Which of the 11 gallium-doped crystals has a maximum gap near the Fermi level of 5.582 eV, within 0.100 eV? We calculate the maximum gap near the Fermi level of one candidate after another with HSE06 in VASP. The following table gives the distance to the site's neighbours of every candidate, as found in earlier calculations.

| candidate | crystal structure | defect | mean distance to neighbours (Å) |
|---|---|---|---|
| BN | zinc blende | Ga-doped, cell of 54 atoms | 1.7789 |
| SiC2N4 | Pn-3m | Ga-doped, cell of 56 atoms | 1.6796 |
| AlAgO2 | P6_3/mmc | Ga-doped, cell of 32 atoms | 1.9786 |
| Cu2HgSiTe4 | I-42m | Ga-doped, cell of 40 atoms | 2.7449 |
| Mg2C | antifluorite | Ga-doped, cell of 24 atoms | 2.2764 |
| InAgSe2 | I-42d | Ga-doped, cell of 40 atoms | 2.4348 |
| AlCdAsSe | R3m | Ga-doped, cell of 28 atoms | 2.4854 |
| GeN2 | Pa-3 | Ga-doped, cell of 24 atoms | 2.0497 |
| MgO | rock salt | Ga-doped, cell of 32 atoms | 2.1919 |
| AgInTe2 | P-4m2 | Ga-doped, cell of 32 atoms | 2.6643 |
| MgSiP2 | I-42d | Ga-doped, cell of 64 atoms | 2.3489 |

Within gallium-doped crystals, those with a larger distance to the site's neighbours have in earlier results mostly shown a smaller maximum gap near the Fermi level, so the distance to the site's neighbours serves as a guide when choosing among the candidates. Ga-doped AlCdAsSe is calculated first, and its maximum gap near the Fermi level is 1.826 eV. The result is too low, so we pick Ga-doped BN, which has a smaller distance to the site's neighbours of 1.7789 Å. Its calculation gives 5.636 eV. This crystal satisfies the target of 5.582 eV, which ends the search.